### Matching the volume per atom of Al2GaIn3N6 (P3m1) to a target through the strain along [0001] under uniaxial stress

Question: which strain along [0001] under uniaxial stress gives Al2GaIn3N6 (P3m1) a volume per atom of 13.043 Å³, to within 0.008 Å³? Runs with MACE at the MACE-MPA-0+D3(BJ) level settle it. The possible settings are -3, -2, -1 and 0 %, and no others.

The first run, at -3 %, gives 12.994 Å³.

Because stretching a crystal usually gives it more volume, a result that is too low points to -1 %. That run gives 13.103 Å³.

From a straight line through the last two runs, the estimate is -2.1 %. The run at -2 %, nearest to it, gives 13.046 Å³.

The target, 13.043 Å³, is met within tolerance, and the search ends.